**Adjustment of biaxial strain in the (001) plane for a prescribed density of SiGe2Sn (P-4m2)**

Sought: the biaxial strain in the (001) plane that gives SiGe2Sn (P-4m2) a density of 4.514 g/cm³, within 0.009 g/cm³. All runs were made with RPBE in VASP. No settings other than -1, 0, +1 and +2 % were considered in the calculations.

A first run is made at +2 %. It gives 4.461 g/cm³. The next run used 0 %, which gave 4.573 g/cm³. This setting was chosen on the side indicated by physics, since stretching a crystal usually lowers its density and the preceding value was too low.

The last two runs, joined by a straight line, place the target at about +1.1 %. At +1 %, the nearest setting available, 4.516 g/cm³ is obtained. The deviation from the target is within the tolerance. The search was therefore closed.